At which pressure does the lattice parameter c of CaCo2CO (Fmmm) come to 8.706 Å, within 0.002 Å? We settle this by calculations with PBE in VASP. Calculations are available only at the following settings: 0, 2, 4 and 8 GPa.

The search opens with a run at 0 GPa, which gives 8.730 Å. The value so far is too high. Since pressure usually shortens the lattice parameters, the next setting to try is 2 GPa, which gives 8.716 Å. Drawing a straight line through the two most recent results, the target lies at roughly 3.4 GPa. At the nearest setting, 4 GPa, the result is 8.705 Å. With that, the target is met within the tolerance, and the search ends.